The aim is to find the pressure at which V8CN (P4/mmm) has a volume per atom of 11.99 Å³ (tolerance 0.02 Å³). Calculations were run with PBE in VASP. The available settings are limited to 0, 3, 6 and 9 GPa.

At 9 GPa, the starting point, the result is 11.86 Å³.

The value so far is too low. Since pressure lowers the volume per atom, the next run used 6 GPa, which gave 12.00 Å³. The value is accepted, being within the tolerance, and the search ends.